Finding a prescribed maximum zone-centre phonon frequency without LO shift within crystals of two elements

We look among 13 crystals of two elements for one with a maximum zone-centre phonon frequency without LO shift of 405.3 cm⁻¹, within 20.0 cm⁻¹. The candidates are calculated one after the other with RPBE, using SIESTA 5.4.2.

The candidates, with their known mean atomic mass, are listed in the following table.

```
candidate,structure,mean atomic mass (u)
NbRu,P4/mmm,97
CdTe,zinc blende,120
NbMo7,C2/m,96
BaAl4,I4/mmm,49
FeSi2,P4/mmm,37
CoAg,WC type,83
AlN,rock salt,20
SrAl2,cubic Laves,47
GaBi,zinc blende,139
Na2O,Pn-3m,21
NbN,rock salt,53
AlSb,zinc blende,74
SiO2,I4_1/amd,20
```

Among crystals of two elements, a higher mean atomic mass has mostly gone together with a lower maximum zone-centre phonon frequency without LO shift in earlier results, and this is used to choose among the candidates.

For the first candidate, NbN, the maximum zone-centre phonon frequency without LO shift comes out at 354.6 cm⁻¹.

Since the value falls short of the target, the next candidate should have a lower mean atomic mass. This is SrAl2, at 47 u, which yields 279.9 cm⁻¹.

The result for SrAl2 moved away from the target, against the rule of thumb, so mean atomic mass is not all that counts. The search goes on. As the result lies below the target, the next choice is Na2O, with a lower mean atomic mass of 21 u. It gives 399.4 cm⁻¹.

The result fits the target, so this is the crystal in question. In all, three runs were made.